A wanted minimum direct gap within a set of crystals that contain germanium

Among 14 crystals that contain germanium, we look for a minimum direct gap of 3.3 eV, within 0.1 eV. The minimum direct gap of each candidate is calculated in turn, with LDA in Quantum ESPRESSO 7.5. The structures used here had already been relaxed with another method, PBEsol. We do know one thing in advance: the mean atomic mass of each candidate, listed below.

\begin{tabular}{lrr}
\hline
candidate & structure & mean atomic mass (u) \\
\hline
Si5GeN8 & F-43m & 23.2 \\
Si3Ge3N8 & P-6 & 29.6 \\
GeC & zinc blende & 42.3 \\
HfGeO4 & P-4m2 & 52.5 \\
Ge2TeSe & R3m & 88.0 \\
NaYGe2O6 & P4/mmm & 35.3 \\
Si5Ge & Imm2 & 35.5 \\
SiGe & Pmma & 50.4 \\
Sr2Ge & Pnma & 82.6 \\
Hf5GeN8 & R-3m & 76.9 \\
SiGe & C2/m & 50.4 \\
SiGe2 & P-3m1 & 57.8 \\
Mg2GeO4 & spinel & 26.5 \\
GePb4TeSe4 & R3m & 134.5 \\
\hline
\end{tabular}

Among crystals that contain germanium, a higher mean atomic mass has mostly gone with a smaller minimum direct gap in earlier results. This tells us where to look first. For GePb4TeSe4, our first candidate, the calculation gives 0.2 eV. Since we are below the target, we move to a lower mean atomic mass. The candidate is SiGe2 (57.8 u), and it gives 0.5 eV. To bring the result up, we pick a crystal with a lower mean atomic mass, namely Si5GeN8 at 23.2 u. The calculation gives 3.5 eV. The linear estimate gives a mean atomic mass of about 25.5 u. The nearest candidate left is Mg2GeO4, whose mean atomic mass is 26.5 u, and its result is 3.2 eV. This crystal meets the target of 3.3 eV within the tolerance, so it is the one we were looking for. The search took four runs.